**Heat capacity at 300 K across crystals that contain nickel: a screening study**

Using PBEsol in VASP 6.6.1, candidates from 10 crystals that contain nickel are calculated one after another to find a heat capacity at 300 K of 19.82 J/(K·mol of atoms), within 0.10 J/(K·mol of atoms).

Earlier calculations give the mean nearest-neighbour distance of each candidate, as listed below.

| candidate | mean nearest-neighbour distance (Å) |
|---|---|
| LiNi2Si (Heusler) | 2.3733 |
| ScAl2Ni3 (P-3m1) | 2.4926 |
| MgNiSb (half-Heusler) | 2.6040 |
| NiW2B2 (Immm) | 2.0861 |
| Ni4W (I4/m) | 2.5031 |
| NiIr3 (P-6m2) | 2.5963 |
| LuYNi2Sb2 (P-4m2) | 2.6929 |
| Al2NiCu (Heusler) | 2.5150 |
| LuNiBi (half-Heusler) | 2.7327 |
| NiS (NiAs type) | 2.3401 |

Earlier results for crystals that contain nickel show that those with a larger mean nearest-neighbour distance mostly have a higher heat capacity at 300 K, and this guides the choice. Starting with LuYNi2Sb2, the calculation gives 24.18 J/(K·mol of atoms). With the result too high, NiW2B2 is chosen for its smaller mean nearest-neighbour distance of 2.0861 Å. It yields 19.85 J/(K·mol of atoms). Here the search stops, since this crystal meets the target within the tolerance.